Which of 13 films that contain sulfur has an ionisation energy of 4.614 eV, within 0.070 eV? Candidates are calculated one after another with PBE in Quantum ESPRESSO. The table lists the mean nearest-neighbour distance for each candidate, known from earlier calculations.

| candidate | crystal structure | film | mean nearest-neighbour distance (Å) |
|---|---|---|---|
| Pb3Se2S(11-20) | P-3m1 | 8.7 Å | 2.819 |
| Zn2SeS(11-20) | P3m1 | 3.9 Å | 2.304 |
| Sr2SeS(110) | P4/mmm | 9.3 Å | 3.032 |
| KSClO3(001) | – | 7 Å, S at the surface | 1.793 |
| Zn5Te2SeS2(010) | Imm2 | 8.2 Å | 2.434 |
| ZnCd2Se2S(010) | Cm | 4.2 Å | 2.402 |
| Cd5Te3S2(110) | – | 12 Å, S at the surface | 2.684 |
| Pb3SeS2(100) | C2/m | 6.4 Å | 2.740 |
| Pb5TeS4(100) | C2/m | 12.4 Å | 2.822 |
| LaCuSO(100) | P4/nmm | 4.0 Å | 2.291 |
| Zn2Hg2SeS3(11-20) | P3m1 | 6.1 Å | 2.389 |
| Pb4SeS3(10-10) | R-3m | 4.9 Å | 2.777 |
| Rb2S(111) | antifluorite | 13.6 Å | 3.390 |

Earlier results for films that contain sulfur show that those with a larger mean nearest-neighbour distance mostly have a lower ionisation energy. This guides the choice among the candidates.

The first candidate is Zn2Hg2SeS3(11-20), with an ionisation energy of 5.932 eV.

Since the result exceeds the target, Sr2SeS(110) follows, its mean nearest-neighbour distance being larger at 3.032 Å. The result is 4.549 eV.

The search ends here, since this crystal meets the target of 4.614 eV.